**Finding the strain along [100] under uniaxial stress at which Ba2Fe4P3Br3 (Amm2) has the net spin moment per atom we want**

Which strain along [100] under uniaxial stress brings the net spin moment per atom of Ba2Fe4P3Br3 (Amm2) to 0.805 μB? We accept anything within 0.004 μB. To find out, we run PBEsol in VASP. The catch is that runs exist for -3, -1.5, 0, +1.5 and +3 % and for nothing in between.

The search begins at 0 %, which gives 0.869 μB. That is too high. One run does not tell us which way to go, so we try -1.5 %. It gives 0.832 μB. The last two runs define a straight line. That line reaches the target around -2.6 %. So we go to -3 %, which gives 0.806 μB. This meets the target 0.805 μB within the tolerance. No more runs are needed.

Here are all the runs from above, in the order they were made.

```
strain (%)  net moment per atom (μB)
0                              0.869
-1.5                           0.832
-3                             0.806
```